Which of 13 crystals of four elements has a transverse speed of sound of 1.71 km/s, within 0.08 km/s? We calculate the transverse speed of sound with PET-MAD-S 1.6 in UPET, one candidate at a time. From earlier calculations, each candidate has the following volume per atom:

| candidate | structure | volume per atom (Å³) |
|---|---|---|
| TlCuSeS | Pmm2 | 23.88 |
| ScAlGaN3 | Imm2 | 9.68 |
| Al5In2Sb6As | Cm | 29.87 |
| Ta2NbSiC4 | P3m1 | 13.18 |
| Ba2VInO6 | P4/mmm | 13.60 |
| ZnH8Br2N4 | C2/m | 10.47 |
| Sn6Te2Se3S | C2/m | 28.70 |
| ZnGaAgSe3 | Cm | 24.16 |
| AlGa3In2Sb6 | P3m1 | 31.00 |
| GaAgTeSe | P3m1 | 28.28 |
| Ga3SbAsP | Imm2 | 23.80 |
| MgPbTeSe | Pmm2 | 31.01 |
| CoCuSeO | R3m | 13.94 |

Earlier results for crystals of four elements show that those with a larger volume per atom mostly have a lower transverse speed of sound. We use this to guide the choice.

Our first choice, Al5In2Sb6As, yields 2.37 km/s. The value is too high. Next comes MgPbTeSe, whose volume per atom of 31.01 Å³ is larger, and it gives 1.72 km/s. So this is the crystal we want. The search takes two runs in total.